Out of 10 films with (100) faces that contain phosphorus, we look for one with an electron affinity of 3.04 eV, within 0.05 eV, and compute the electron affinity one candidate at a time with r2SCAN in the unnamed code.

Earlier calculations already give the mean nearest-neighbour distance of each candidate, so we list them here.

```
candidate	crystal structure	film	mean nearest-neighbour distance (Å)
La5As4P(100)	Immm	8.6 Å	2.9160
Ga6Sb2AsP3(100)	C2	18.4 Å	2.4183
Ga5AsP3N(100)	Imm2	3.8 Å	2.1758
AlGa4P5(100)	Imm2	3.9 Å	2.2779
Al5As2P3(100)	Imm2	7.9 Å	2.3516
Ag3PSe4(100)	Pmn2_1	11.8 Å	2.3634
In5Sb2P3(100)	Imm2	4.3 Å	2.5576
AlGa4As3P2(100)	I-4m2	5.9 Å	2.3863
Sr2ZnAsP(100)	Cmc2_1	6.3 Å	2.6412
In3SbAsP(100)	Imm2	4.4 Å	2.5780
```

If we look at earlier results for films with (100) faces that contain phosphorus, a larger mean nearest-neighbour distance mostly comes with a smaller electron affinity. We choose the next candidate with that in mind.

First up is Al5As2P3(100). It comes out at 4.17 eV. The result is above the target, so we go for a larger mean nearest-neighbour distance. With La5As4P(100), at 2.9160 Å, we get 3.07 eV. This crystal meets 3.04 eV, and we need to look no further.